**Matching a target volume per atom within a set of crystals with the rock-salt structure**

Among 10 crystals with the rock-salt structure, one with a volume per atom of 13.13 Å³ ± 0.80 Å³ is sought. Each candidate is calculated in turn, using LDA in VASP. Known mean atomic mass for all candidates:

\begin{tabular}{lr}
\hline
candidate & mean atomic mass (u) \\
\hline
TlS & 118 \\
TlBr & 142 \\
SnS & 75 \\
TiN & 31 \\
LiBr & 43 \\
SbAs & 98 \\
HfN & 96 \\
ZrN & 53 \\
SnTe & 123 \\
IrP & 112 \\
\hline
\end{tabular}

Guide for the choice: in earlier results on crystals with the rock-salt structure, those with a higher mean atomic mass mostly had a larger volume per atom.

Starting with SnS, the calculation gives 23.09 Å³. Too high. Next is TiN, with the lower mean atomic mass of 31 u, giving 9.11 Å³. From a straight line through the last two points, the target corresponds to a mean atomic mass of about 44 u. LiBr, at 43 u, comes nearest among those left and yields 18.71 Å³. The search ended without a match. The results so far and the search rule place the wanted mean atomic mass between 31 u and 43 u. No untried candidate falls in that range. The closest result was for TiN, at 9.11 Å³.